At what biaxial strain in the (0001) plane does the volume per atom of SiC (P6_3mc) come to 10.154 Å³, within 0.020 Å³? Calculations with SevenNet-l3i5 in SevenNet answer this. Values exist only at -3, -2, -1 and 0 %, with no intermediate settings.

Run one, at 0 %, gives 10.492 Å³. The result is too high, and because stretching a crystal usually gives it more volume, the correction points toward −1 %. The run there gives 10.326 Å³.

By a straight line through the two latest runs, the target lies at about −2.0 %, so −2 % is next, giving 10.162 Å³. The target of 10.154 Å³ is thus met within the tolerance.

All runs are summarized below in the order in which they were carried out.

| strain (%) | volume per atom (Å³) |
|---|---|
| 0 | 10.492 |
| −1 | 10.326 |
| −2 | 10.162 |